### Finding the share of Cd replaced by Mg that gives CdO (rock salt) a chosen density

At what share of Cd replaced by Mg does the density of CdO (rock salt) reach 7.251 g/cm³, to within 0.200 g/cm³? We answer this with calculations using PBEsol in SIESTA. The runs are restricted to 0, 25, 50, 75 and 100 %, and no other settings can be used.

The first run, at 0 %, gives 8.188 g/cm³.

At the extreme setting the value is too high. With no setting further out to try, the search has to continue on the opposite side, and 25 % is the next candidate. Its result is 7.123 g/cm³. As this falls within the tolerance, we stop the search, having made two runs in total.